The volume per atom of Cs2AgBiBr6 (Fm-3m) as a function of pressure

I sought the pressure at which the volume per atom of Cs2AgBiBr6 (Fm-3m) comes to 35.793 Å³ with a tolerance of 0.400 Å³, running r2SCAN calculations in GPAW 26.7.0 at several settings. The available data are limited to the settings 0, 1.5, 3 and 6 GPa.

At 0 GPa, the starting point, the result is 36.569 Å³.

It is known that pressure lowers the volume per atom. With the current value too high, this points me towards 1.5 GPa, where the result is 34.714 Å³. Between 0 GPa and 1.5 GPa, which are adjacent among the available settings, the result passes through 35.793 Å³, but neither setting gives a value within the tolerance. I therefore report 0 GPa as the closest, with 36.569 Å³. Linear interpolation places the target at about 0.6 GPa.